Dependence of the shortest interatomic distance of Ba2HfO4 (I4/mmm) on the pressure

At what pressure does the shortest interatomic distance of Ba2HfO4 (I4/mmm) come to 2.053 Å, within 0.003 Å? To find out, calculations were run with r2SCAN+rVV10 in the unnamed code. Calculations are available only at the settings -2, -1, 0, 0.3, 0.7, 1.5, 5, 7.5 and 10 GPa.

The initial run is made at 7.5 GPa and gives 2.041 Å. The value so far is too low. Since pressure usually brings the atoms closer together, the next run used 1.5 GPa, which gave 2.068 Å. A straight line through the last two runs reaches the target at about 4.83 GPa. The nearest available setting is 5 GPa, which gives 2.052 Å. The result falls within the tolerance, which ends the search after three runs.